Calculations with r2SCAN, run in VASP 6.6.1, can tell us at which biaxial strain in the (001) plane the volume per atom of BaAl4 (I4/mmm) comes to 24.54 Å³, within a tolerance of 0.07 Å³. The calculations can only be carried out at a fixed set of settings, namely 0, +1.5, +3 and +4.5 %.

The search opens at +4.5 %, with a result of 24.98 Å³.

The value so far is too high. Since stretching a crystal usually gives it more volume, the next setting to try is +3 %, on the side this points to. It gives 24.53 Å³.

With this, the target of 24.54 Å³ is met within the tolerance, and no further runs are needed.